Of 8 crystals of space group P3m1, one with a bulk modulus of 38 GPa, within 3 GPa, is sought. Each candidate is calculated in turn with PW91 in SIESTA.

The mean nearest-neighbour distance of each candidate is known from earlier calculations:

| candidate | mean nearest-neighbour distance (Å) |
|---|---|
| GaAlSb2 | 2.6978 |
| MgCdTe2 | 2.8473 |
| Cd3TeSeS | 2.6563 |
| MgSnN2 | 2.0839 |
| Si2SnC3 | 1.9381 |
| AlIn2Sb2P | 2.6625 |
| CdHgS2 | 2.5580 |
| InBSbAs | 2.3224 |

Among crystals of space group P3m1, a larger mean nearest-neighbour distance has mostly gone with a lower bulk modulus in earlier results. The choice of candidate follows this trend.

First, CdHgS2. Result: 64 GPa.

Too high, so a crystal with a larger mean nearest-neighbour distance is next: GaAlSb2, with mean nearest-neighbour distance 2.6978 Å. It gives 47 GPa.

The linear estimate for the mean nearest-neighbour distance is about 2.7718 Å, and of the remaining candidates MgCdTe2 comes nearest, with 2.8473 Å. It gives 36 GPa.

The target is 38 GPa, and this crystal meets it. Total: three runs.